# The share of La replaced by Pb required for a target Poisson's ratio of LaTe (rock salt)

The task is to find the share of La replaced by Pb at which LaTe (rock salt) has a Poisson's ratio of 0.28, within 0.01, using PET-OMAD-S in UPET. Calculations are available only at the following settings: 0, 25, 75 and 100 %.

A first run is made at 75 %. It gives 0.36. A second run is needed to find the direction, since the value is too high. At 0 % it gives 0.41. The change moved away from the target. A run on the other side, at 100 %, gives 0.29. This is within the tolerance, which ends the search after three runs.